The question addressed is at which biaxial strain in the (10-10) plane the density of CoPd (R-3m) comes to 10.168 g/cm³, within 0.020 g/cm³. It is answered with PBE calculations in VASP. Runs are possible only at the following settings: -1.5, -0.75, 0, +0.75 and +1.5 %.

The first run, at 0 %, gives 10.265 g/cm³.

The value obtained so far is too high. Since stretching a crystal usually lowers its density, +0.75 % was run next, and 10.177 g/cm³ was obtained. The tolerance is met, and the search is concluded after two runs.